**Matching a wanted formation energy within crystals of space group Fm-3m**

Out of 11 crystals of space group Fm-3m, which has a formation energy of -2.401 eV/atom, within 0.090 eV/atom? I computed candidates one after another with PET-MAD-S 1.6 in UPET 0.3.1.

Previous calculations provide the mean nearest-neighbour distance for each candidate, listed below.

```
candidate,mean nearest-neighbour distance (Å)
NaAsF6,1.802
Cs2AgPdF6,2.309
Cs2PtF6,2.229
Nb3Mo,2.831
K2MgZnF6,2.157
Cs2SnBr6,2.903
Cs2PbClF6,2.415
K3Bi,3.715
Cs2CuPdF6,2.290
Rb2KScH6,2.286
Cs2AuPdF6,2.311
```

For crystals of space group Fm-3m, previous calculations show mean nearest-neighbour distance and formation energy mostly rising together: a larger mean nearest-neighbour distance, a higher formation energy. The choice follows from that.

Cs2AgPdF6 goes first and gives a formation energy of -2.157 eV/atom. Too high. A smaller mean nearest-neighbour distance should help, so K2MgZnF6 (2.157 Å) comes next and yields -3.232 eV/atom. Joining the last two results by a straight line, the target falls at a mean nearest-neighbour distance of about 2.274 Å. Next is Rb2KScH6, at 2.286 Å: -0.364 eV/atom. Linear estimate: the target sits at a mean nearest-neighbour distance near 2.194 Å. Of the remaining candidates, Cs2PtF6 (2.229 Å) is closest, giving -2.430 eV/atom. It matches -2.401 eV/atom, which ends the search after four runs.